Our question is simple to state: what biaxial strain in the (100) plane brings the mean nearest-neighbour distance of AlCu (C2/m) to 2.4787 Å, to within 0.0009 Å? Calculations with PBE in the unnamed plane-wave code will tell us. Runs are available at 0, +0.8, +1.6 and +2.4 % and at no other settings.

The first run, at +2.4 %, gives 2.4891 Å. Our current value is too high. Because stretching a crystal usually moves its atoms apart, the next run uses +1.6 %, and the result is 2.4842 Å. A straight line through the last two runs reaches the target at about +0.70 %. The nearest available setting is +0.8 %, which gives 2.4790 Å. We are now close enough to the target of 2.4787 Å, and the search is complete after three runs.